Finding the strain along [0001] under uniaxial stress that gives HfMoN2 (P-6) a chosen volume per atom

At which strain along [0001] under uniaxial stress does the volume per atom of HfMoN2 (P-6) come to 11.98 Å³, within 0.01 Å³? Calculations with MACE-MPA-0 in MACE 0.3.16 answer this. Runs are available only at the following settings: 0, +1, +2 and +3 %.

The first run, at 0 %, gives 11.92 Å³.

At this point the value is too low. We know that stretching a crystal usually gives it more volume. Following that, the next choice is +2 %, and the result is 11.99 Å³. This is close enough to 11.98 Å³, so no further runs are needed.